## Finding the biaxial strain in the (001) plane that gives BeSe (zinc blende) a set bulk modulus

We look for the biaxial strain in the (001) plane that brings the bulk modulus of BeSe (zinc blende) to 89.5 GPa, to within 0.4 GPa, with PBEsol calculations run in Quantum ESPRESSO 7.5. You can run the calculation at -2.25, -1.5, -0.75 and 0 %, but at no other setting.

The run at 0 % comes first and returns 80.7 GPa. Since the first run, at an extreme setting, came out too low, the search can only move in one direction. −1.5 % is next and yields 86.3 GPa. A linear estimate based on the last two runs gives about −2.36 %. The closest setting available is −2.25 %, with 89.4 GPa. The result is close enough to 89.5 GPa, and the search ends here.